Goal: find the strain along [010] under uniaxial stress at which the volume per atom of SrSn2PbO6 (Amm2) reaches 14.126 Å³, within 0.020 Å³. Calculations with PBE in VASP answer this. We can run at -1.5, 0, +1.5 and +3 %, nothing in between.

Run one is at 0 % and gives 14.005 Å³. Current result too low, and stretching a crystal usually gives it more volume, so the search moves to +3 %. Result: 14.225 Å³. Drawing a straight line through the last two results puts the target near +1.6 %. Next run at +1.5 %, the nearest available, gives 14.114 Å³. Close enough to 14.126 Å³, and the search stops here.